To find at which strain along [0001] under uniaxial stress the mean nearest-neighbour distance of LuSc2AlO6 (P-6m2) comes to 2.0278 Å, within 0.0010 Å, we ran calculations with PET-OMat-S in UPET. The available settings are limited to -3, -1.5, 0, +1.5 and +3 %, and no runs are possible between or beyond them.

At 0 %, the first calculation gives 2.0229 Å. So far the result is too low. It is known that stretching a crystal usually moves its atoms apart, and this points to +3 % as the next setting. That run gives 2.0340 Å.

Drawing a straight line through the last two results gives about +1.3 % for the target. The closest setting that can be run is +1.5 %. It gives 2.0281 Å. That result is close enough to 2.0278 Å, and the search stops.